## Search over pressure for a wanted lattice parameter c of MgZnO2 (C2/m)

It was to be found at which pressure the lattice parameter c of MgZnO2 (C2/m) comes to 5.065 Å, within 0.004 Å. For this, calculations were run with rigid-ion Morse in LAMMPS 22 Jul 2025. The answer has to be looked for among 0, 2.5, 5, 7.5 and 10 GPa, since runs are possible at these settings only.

At 0 GPa, the first run gave 5.150 Å. Because the result so far was too high and pressure usually shortens the lattice parameters, 2.5 GPa was chosen next. It gave 5.127 Å. A linear estimate from the last two runs puts the target at about 9.2 GPa, so the nearest setting available, 10 GPa, was used next. It gave 5.066 Å. With this result the target of 5.065 Å is reached within the tolerance, and the search was ended after three runs.